This search looks for the biaxial strain in the (001) plane at which the density of ReWO6 (P4/mmm) equals 7.05 g/cm³ within 0.02 g/cm³. Each run is a PBE calculation in GPAW. Calculations can be run at -3.6, -2.4, -1.2 and 0 %, but not at values in between or beyond these.

At -2.4 %, the first calculation yields 7.37 g/cm³. So far the result has been too high. Stretching a crystal usually lowers its density, which is why I chose 0 % for the next run. The result was 7.05 g/cm³. This result is close enough to the target of 7.05 g/cm³, and I end the search after two runs.